Here are 15 crystals that contain mercury. We want one whose bulk modulus comes to 40 GPa, within 1 GPa. Candidates are calculated one after another with r2SCAN in GPAW.

For each candidate, the formation energy comes from earlier calculations. They are listed below.

```
candidate           formation energy (eV/atom)
ZnHgSeS (P3m1)                         −0.5643
Zn2Hg2SeS3 (P3m1)                      −0.5626
AlCdCuHgSe4 (I-4)                      −0.6374
NaHg (CsCl type)                       −0.2491
Mg3HgSe2S2 (P3m1)                      −1.2203
ZnCdHgS3 (P3m1)                        −0.6581
HgTe (zinc blende)                     −0.2281
ZnHgSe2 (P3m1)                         −0.5303
Zn3HgTe4 (P3m1)                        −0.4617
HgCdTe2 (P3m1)                         −0.3886
ZnHgS2 (P6_3mc)                        −0.5889
ZnCdHgSe3 (P3m1)                       −0.5987
ZnCdHgTe3 (P3m1)                       −0.4301
Zn3HgSe4 (P-4m2)                       −0.6968
Zn3HgSe4 (P3m1)                        −0.6806
```

In earlier results for crystals that contain mercury, those with a higher formation energy mostly had a lower bulk modulus. This rule shapes which candidate comes next.

First up is Zn3HgSe4 (P3m1), with a result of 60 GPa. That is too high, so the next candidate should have a higher formation energy. The choice is NaHg, whose formation energy is −0.2491 eV/atom. It gives 22 GPa. Following a straight line through the last two points leads to a formation energy of about −0.4535 eV/atom. Among the remaining crystals, Zn3HgTe4 is closest, at −0.4617 eV/atom. It yields 46 GPa. A straight line through the last two results puts the target at a formation energy of about −0.4085 eV/atom. Of the candidates left, HgCdTe2 comes nearest, at −0.3886 eV/atom. It gives 40 GPa. This crystal matches 40 GPa closely enough. The search is over.